The question for Cd4Te2SeS (P3m1) is which biaxial strain in the (0001) plane puts its in-plane stress at -0.7 GPa, allowing 0.1 GPa either way. We find out with PBE calculations in GPAW. The settings available for the runs were -1.5, -0.75, +0.75 and +1.5 %, and no others.

At +1.5 %, the first calculation gives 1.0 GPa. The value so far is too high. Since more stretching needs more tensile stress, the next setting should lie on the side that corrects this, so we try -0.75 %, which gives -0.5 GPa. The step helped but fell short, so we push on to -1.5 %. The result is -1.1 GPa. The settings -1.5 % and -0.75 % are neighbours, and the target of -0.7 GPa lies between their results, yet neither result falls within the tolerance. The closer of the two is -0.75 %, with -0.5 GPa. A straight line between the two results reaches -0.7 GPa at about -1.00 %.

The table below lists all the runs described above, in the order in which they were made.

```
strain (%),in-plane stress (GPa)
1.5,1.0
-0.75,-0.5
-1.5,-1.1
```